### Matching a required formation energy within a set of crystals that contain molybdenum

Calculations with rev-vdW-DF2 in Quantum ESPRESSO are used to find, among 14 crystals that contain molybdenum, one whose formation energy equals −0.7668 eV/atom within 0.0300 eV/atom. One candidate is calculated at a time.

The mean atomic mass, known for all candidates, is given in the table below.

```
candidate          mean atomic mass (u)
Mo2Sn2Se7S (P3m1)                    85
NbMoSe2S2 (P-6m2)                    68
VMoSn2Se8 (P2/m)                     85
W2Mo2Te7S (Pm)                      124
TaMo3Te8 (P-6m2)                    124
Mo2Se3S (Pmn2_1)                     77
TiMoSe4 (P-3m1)                      77
TaMo3S8 (Imm2)                       60
ReW2MoS8 (Pmm2)                      76
HfMoTe3S (P3m1)                     115
WMoS4 (P-6m2)                        68
TiMo3Te8 (P-6m2)                    113
ZrMoTe4 (P2/m)                      116
MoSnSeS3 (P3m1)                      65
```

The choice of candidate is guided by earlier results for crystals that contain molybdenum: where the mean atomic mass is higher, the formation energy is mostly higher as well. For VMoSn2Se8, the first crystal calculated, the formation energy is −0.3888 eV/atom. The value is above the target. Next comes a crystal with a lower mean atomic mass: TaMo3S8, at 60 u. Its result is −1.0711 eV/atom. This result is too low. A crystal with a higher mean atomic mass is therefore next. This is Mo2Se3S, with a mean atomic mass of 77 u. It gives −0.7704 eV/atom. With this result the target of −0.7668 eV/atom is met within the tolerance, and this crystal is therefore the answer.